**A volume per atom to order: picking from crystals of space group P-6m2**

To find which of 9 crystals of space group P-6m2 reaches a volume per atom of 32.6 Å³, to within 0.6 Å³, the candidates go through vdW-DF-cx calculations in SIESTA 5.4.2 one at a time. We already have the mean atomic mass of each crystal, as listed here.

| candidate | mean atomic mass (u) |
|---|---|
| ZnCoO2 | 39.1 |
| GaBAsN | 42.4 |
| LiMg7 | 22.1 |
| InNi2Sb | 88.5 |
| AlPN2 | 21.5 |
| GaInTe2 | 109.9 |
| GaInS2 | 62.2 |
| ZnSnS2 | 62.1 |
| Ni2PI | 68.8 |

Earlier results for crystals of space group P-6m2 show that those with a higher mean atomic mass mostly have a larger volume per atom. This guides the choice of the next candidate.

Calculated first, ZnCoO2 yields a volume per atom of 11.1 Å³.

The value is below the target, so the next choice is GaInTe2, with a higher mean atomic mass of 109.9 u, and it gives 33.0 Å³.

That is close enough to the target to end the search, after two runs, with this crystal.